Among 9 crystals of three elements, I searched for one with a minimum direct gap of 3.401 eV, within 0.100 eV. The calculations used PBE+D3 in SIESTA, one candidate per run. The structures were not relaxed with the method used here. That step was done with PBEsol. The mean atomic mass is already known for each candidate. Here it is:

```
candidate  structure  mean atomic mass (u)
K3ZnH5        I4/mcm                 20.86
Al2Ga3As5         Cm                 63.77
In8AsP7           Cm                 75.64
GaInN2          P3m1                 53.14
LiCuS       P4_2/mmc                 34.18
MgZn4S5          R3m                 44.61
GaAl3N4        P-43m                 25.84
Ga3AsP2         P3m1                 57.67
InAlN2          P3m1                 42.45
```

Earlier results tell us something about crystals of three elements. When the mean atomic mass is higher, the minimum direct gap is mostly smaller. I relied on that. In8AsP7 came first. Its minimum direct gap is 0.672 eV. This falls short. InAlN2 has a lower mean atomic mass, 42.45 u, so I tried it next. It gives 1.106 eV. That is too low. So the next candidate has a lower mean atomic mass: K3ZnH5, at 20.86 u. It gives 3.763 eV. The linear estimate from the last two results points to a mean atomic mass near 23.80 u. The closest remaining candidate is GaAl3N4, with 25.84 u. Its result is 3.427 eV. So this is the crystal that meets 3.401 eV.